## Al2CoCu (P4/mmm): Fermi velocity against strain along [110] under uniaxial stress

The goal is a Fermi velocity of 4.209 ×10⁵ m/s for Al2CoCu (P4/mmm), within 0.010 ×10⁵ m/s. The setting varied is the strain along [110] under uniaxial stress. Calculations use PBE in FLEUR. Structure relaxation was done in a separate step with PBEsol. Only the settings 0, +0.8, +1.6 and +2.4 % are available for runs.

The first run is at 0 %. It gives 4.375 ×10⁵ m/s.

With +0.8 %, the second run gives 4.311 ×10⁵ m/s. It is chosen because the first run, made at the end of the range, gave a value that is too high. Only one side of the range was left to search.

A straight line through the last two runs reaches the target at about +2.08 %. The nearest available setting is +2.4 %. The run at +2.4 % gives 4.184 ×10⁵ m/s.

The results at +0.8 % and +2.4 % bracket the target. The next run therefore uses +1.6 %, which lies between them. It gives 4.245 ×10⁵ m/s.

Between +1.6 % and +2.4 % there is no further setting to try. The target of 4.209 ×10⁵ m/s falls between their two results, but both miss the tolerance. The best available setting is +2.4 %, which gives 4.184 ×10⁵ m/s. A linear estimate puts the target at roughly +2.07 %.